**On the choice of biaxial strain in the (0001) plane that gives SiO2 (P3_121) a desired minimum optical phonon frequency**

We ask what biaxial strain in the (0001) plane brings the minimum optical phonon frequency of SiO2 (P3_121) to 119 cm⁻¹, allowing a deviation of 1 cm⁻¹. The answer is sought through calculations with PBE in VASP 6.6.1. Only the settings -2.4, -1.6, -0.8 and 0 % are open to calculation, which means that the value in question has to be located within this fixed set.

The first run, at −0.8 %, gives 116 cm⁻¹. The value is below the target, and a single run leaves open which way to go. A further run is therefore made at −1.6 %, with the result 121 cm⁻¹. Although the results for −1.6 % and −0.8 %, which are neighbours among the available settings, bracket 119 cm⁻¹, neither falls within the tolerance, and the search closes without success. The closer result belongs to −1.6 %, at 121 cm⁻¹, and a linear interpolation places the target at roughly −1.28 %.